The task is to find, among 11 crystals that contain silicon, a crystal with a density of 5.0 g/cm³. The tolerance is 0.1 g/cm³. The calculations use PBE in VASP 6.6.1, one candidate at a time. Before the search, the mean atomic mass is known for all candidates. Here are the values.

| candidate | mean atomic mass (u) |
|---|---|
| AgSiBr6 (Fm-3m) | 76.92 |
| SiN2 (P1) | 18.70 |
| MoSi2 (fluorite) | 50.71 |
| Si3F (P4/mmm) | 25.81 |
| Ba3TaGa3Si2O14 (P321) | 47.06 |
| PdSiC (P4/nmm) | 48.84 |
| Si2N (Pnma) | 23.39 |
| RuSi4 (I4_1/amd) | 42.68 |
| ScSiTe3 (P4mm) | 91.17 |
| Al2CdSi2 (P6/mmm) | 44.51 |
| NiSi2 (P6/mmm) | 38.29 |

For crystals that contain silicon, earlier results link mean atomic mass and density. When the mean atomic mass is higher, the density is mostly higher as well. This guides the search.

The first candidate is Si3F. Its density comes out at 3.0 g/cm³. The result is too low. The search moves to a higher mean atomic mass. The next candidate is MoSi2, at 50.71 u. It yields 5.0 g/cm³. This value is close enough to 5.0 g/cm³. The search is complete after two runs.